Which biaxial strain in the (0001) plane brings the maximum zone-centre phonon frequency without LO shift of C (P6_3/mmc) to 1622.93 cm⁻¹, within 6.00 cm⁻¹? Calculations with rev-vdW-DF2, done in VASP 6.6.1, settle this. The choice of setting is limited to -1, -0.5, 0, +0.5 and +1 %.

At +1 %, the first run gives 1509.04 cm⁻¹. The first run used a setting at one end of the range. Its value was too low. Only settings on one side remain. The next run uses +0.5 %. It gives 1537.45 cm⁻¹.

A linear estimate from the last two runs gives about −1.00 %. The run is made at −1 %, the nearest setting. Result: 1625.23 cm⁻¹. This lies within the tolerance. The search is complete after three runs.

The table lists all runs in the order in which they were made.

| strain (%) | max. phonon at Γ, no LO shift (cm⁻¹) |
|---|---|
| 1 | 1509.04 |
| 0.5 | 1537.45 |
| −1 | 1625.23 |